An ionisation energy of 1.99 eV, within 0.10 eV, is sought among 12 films with (001) faces. Candidates are calculated one after another with r2SCAN+rVV10 in VASP. Before the calculations, all structures were relaxed with PBEsol.

The band gap of every candidate is known from earlier calculations. It is listed in the following table.

```
candidate      crystal structure                     film  band gap (eV)
KAgCl2(001)                    –   11 Å, K at the surface          2.074
LaTaO4(001)               P2_1/c                    3.8 Å          4.725
Al3In2N5(001)                  –  10 Å, In at the surface          0.426
RbSO2F(001)               P2_1/m                   13.6 Å          4.467
CsI3(001)                   Pnma                   10.1 Å          2.148
PbGeO3(001)                 C2/m                   20.1 Å          1.499
PbS(001)               rock salt                   17.7 Å          1.238
Ge(001)                  diamond          5.7 Å, H-capped          2.225
SrZrO3(001)                 Pnma                    8.6 Å          4.088
LiI(001)                       –  15 Å, Li at the surface          5.055
TiO2(001)                   Pbcn                   12.2 Å          2.818
AlN(001)                       –  10 Å, Al at the surface          3.771
```

Among films with (001) faces, a larger band gap mostly goes with a higher ionisation energy, according to earlier results. The search made use of this.

First, TiO2(001) is tried. It gives an ionisation energy of 7.22 eV.

The result is too high. The next crystal, Al3In2N5(001), has a smaller band gap of 0.426 eV. It yields 1.99 eV.

This crystal is the one sought. The search needed two runs in total.